Here the task is to find which pressure gives CdPbTeS (P4/mmm) a lattice parameter c of 5.8378 Å, within 0.0030 Å, and PBE calculations in GPAW do the work. We're limited here, because the only settings available for a run are 0, 0.5, 1 and 2 GPa.

Beginning at 0 GPa, the result is 5.8545 Å.

What we have so far is too high. Physics helps here: pressure usually shortens the lattice parameters. Following that, the next setting is 1 GPa, and it gives 5.8237 Å.

A straight line through the last two runs reaches the target at about 0.54 GPa. The nearest setting we can use is 0.5 GPa, and it gives 5.8389 Å.

That is within the tolerance of the target, so the search stops here.

Putting it all in one place, the table shows the runs from above in the same order as they were carried out.

```
pressure (GPa)   c (Å)
0               5.8545
1               5.8237
0.5             5.8389
```